At what biaxial strain in the (0001) plane does the density of Zr3Ti2Pb5O15 (R3m) come to 7.713 g/cm³, within a tolerance of 0.020 g/cm³? This is settled by calculations at the MACE-MPA-0 level in MACE 0.3.16. Calculations are, however, available only at -2.4, -1.2, 0, +1.2 and +2.4 %, so the answer must be drawn from these settings alone.

Starting at 0 %, one obtains 7.595 g/cm³. It is known that stretching a crystal usually lowers its density. As the result obtained so far is too low, the search moves accordingly to -1.2 %, where the value is 7.714 g/cm³. As this is within the tolerance of the target, the search is complete, having required two runs in all.